## Finding the biaxial strain in the (001) plane that gives Pt (fcc) a chosen strain normal to the plane

We want the strain normal to the plane of Pt (fcc) to come to -2.458 %, give or take 0.500 %, by changing the biaxial strain in the (001) plane. Each run is a calculation with SevenNet-l3i5 in SevenNet. Only the following settings are available for runs: -3, -1.5, +1.5 and +3 %.

At +3 %, the starting point, the result is -4.487 %. Our current result is too low. We know that a crystal that is stretched in a plane usually gets thinner across it, and this tells us to move to -1.5 %. There the value is 2.291 %. From a straight line through the last two points we estimate +1.7 %. The closest setting available is +1.5 %, giving -2.253 %. The value falls within the tolerance, so no further runs are needed. In all, the search took three runs.